**Worked exercise: setting the density of HfC (rock salt) through the share of Hf replaced by Nb**

Using PET-OMat-S in UPET 0.3.1, we searched for the share of Hf replaced by Nb at which the density of HfC (rock salt) equalled 7.7 g/cm³ within 0.2 g/cm³. Calculations were limited to the settings 0, 33.3, 66.7 and 100 %.

A first run was made at 33.3 %. It gave 11.1 g/cm³. Too high, but one run alone did not reveal which way to move. A run at 100 % followed and gave 7.6 g/cm³. This was within the tolerance of the target, and the search ended after two runs. Had we wanted exactly 7.7 g/cm³, interpolation between the runs suggested a setting of about 98.1 %.